## Selection from crystals of three elements by maximum zone-centre phonon frequency without LO shift

The task is to find, among 11 crystals of three elements, a crystal with a maximum zone-centre phonon frequency without LO shift of 612.37 cm⁻¹, within 20.00 cm⁻¹. Candidates are calculated one at a time with r2SCAN in the unnamed plane-wave code. For each candidate, the mean nearest-neighbour distance from previous calculations is given in the table below.

```
candidate	structure	mean nearest-neighbour distance (Å)
TaNO	P2_1/c	2.02
LuTa3O9	Pnma	1.99
CaSeO4	I4_1/a	1.78
LiAlO2	P4_12_12	1.80
YAlO3	cubic perovskite	1.99
TaNbP2	Imm2	2.53
AlCu2Pt	P-3m1	2.58
Si2Ge3C	I-4m2	2.24
Ga7Sb6As	R3m	2.61
AlAgSe2	P3m1	2.55
Al5GaAs6	P3m1	2.46
```

Among crystals of three elements, those with a larger mean nearest-neighbour distance have mostly had a lower maximum zone-centre phonon frequency without LO shift in earlier results, and the search uses this as a guide. For LiAlO2, the first candidate, the maximum zone-centre phonon frequency without LO shift comes out as 846.56 cm⁻¹. Since the value exceeds the target, a crystal with a larger mean nearest-neighbour distance is chosen next. This is TaNO, at 2.02 Å, which gives 844.87 cm⁻¹. With the result too high, the search turns to a larger mean nearest-neighbour distance. Si2Ge3C, with 2.24 Å, gives 551.06 cm⁻¹. The search ends without a match. From the results so far and the rule that guided the search, the wanted crystal should have a mean nearest-neighbour distance between 2.02 Å and 2.24 Å, but none of the untried candidates lies in that interval. The closest result was that of Si2Ge3C, at 551.06 cm⁻¹.